For GeSnO4 (P2_1/c), which biaxial strain in the (001) plane brings the maximum zone-centre phonon frequency without LO shift to 728 cm⁻¹, within 2 cm⁻¹? We calculate it with PBE, using the unnamed code. The available runs are at -0.8, 0, +0.8 and +1.6 % only.

Run one, at +1.6 %: 717 cm⁻¹.

The first run used a setting at the end of the range. Its result was too low. Only settings on one side remain. The next run uses +0.8 %. It gives 728 cm⁻¹.

That lands within the tolerance around the target 728 cm⁻¹, and we stop.